# Picking a crystal by minimum optical phonon frequency among crystals of four elements

Here's a search through 13 crystals of four elements for a minimum optical phonon frequency of 30.58 cm⁻¹ (tolerance 4.00 cm⁻¹). Each minimum optical phonon frequency is an LDA calculation in CP2K 2026.2, done one candidate at a time.

For each candidate, the bulk modulus is already available from earlier calculations:

```
candidate	bulk modulus (GPa)
Al3SbAsP (P3m1)	70.23
CaScSiH (P-6m2)	64.30
BiSbTeSe2 (P2/m)	45.11
InSbAsN (P3m1)	75.63
B3SbAsP (P3m1)	135.96
Sc2GaInS6 (Cm)	57.01
Sc2AlGaO6 (Cm)	171.75
GaTlGe2Te2 (R3m)	33.49
AlGa2Sb2As (P3m1)	59.82
GaIn3BiAs3 (Amm2)	53.28
Al2GaSb2As (Imm2)	60.89
ScGaIn2O6 (R3)	194.90
Al2InAsP2 (I-4m2)	77.88
```

Among crystals of four elements, the earlier data show bulk modulus and minimum optical phonon frequency mostly rising together: a higher bulk modulus usually means a higher minimum optical phonon frequency. The choice of candidates follows that.

Starting with Al2InAsP2, the calculated minimum optical phonon frequency is 79.33 cm⁻¹.

Since the result is above the target, I picked a crystal with a lower bulk modulus, GaTlGe2Te2 with 33.49 GPa, and got 30.62 cm⁻¹.

GaTlGe2Te2 meets the target with 30.62 cm⁻¹, against 30.58 cm⁻¹, after two runs.